Screening crystals of three elements by their linear thermal expansion coefficient at 300 K

Our task is to find a crystal. It should have a linear thermal expansion coefficient at 300 K of 25 ×10⁻⁶/K, within 1 ×10⁻⁶/K. The candidates are 10 crystals of three elements, and we calculate them one by one with PET-OMAD-S in UPET 0.3.1.

Earlier calculations give the shear modulus of each candidate. The table below lists these values.

| candidate | structure | shear modulus (GPa) |
|---|---|---|
| Zn3CdSe4 | Cm | 22.94 |
| TaRuSb | half-Heusler | 57.88 |
| Ti3InN | Pm-3m | 46.26 |
| Rb2BrCl | P4/mmm | 7.64 |
| Al3BAs4 | P-43m | 42.41 |
| ZnBe2Cu3 | P-3m1 | 53.90 |
| NaAlGe | half-Heusler | 28.86 |
| AlBO3 | R-3c | 133.24 |
| TiIrSb | half-Heusler | 45.04 |
| ZrBeSi | P6_3/mmc | 117.37 |

For crystals of three elements, a higher shear modulus mostly goes with a smaller linear thermal expansion coefficient at 300 K. Earlier results show this. It helps us pick the next candidate.

The search starts at Al3BAs4. There the linear thermal expansion coefficient at 300 K is 4 ×10⁻⁶/K.

The target is higher than this. We move to a crystal with a lower shear modulus. That is Rb2BrCl, at 7.64 GPa. The result is 39 ×10⁻⁶/K.

A linear estimate from the last two results places the target near a shear modulus of 21.55 GPa. The closest remaining candidate is Zn3CdSe4, at 22.94 GPa, giving 7 ×10⁻⁶/K.

After three runs, the search has not found the crystal it was looking for. The search rule and the results so far both point to a shear modulus between 7.64 GPa and 22.94 GPa. We checked the remaining candidates against this range. None of them falls inside it. For comparison, the closest result was 39 ×10⁻⁶/K, for Rb2BrCl.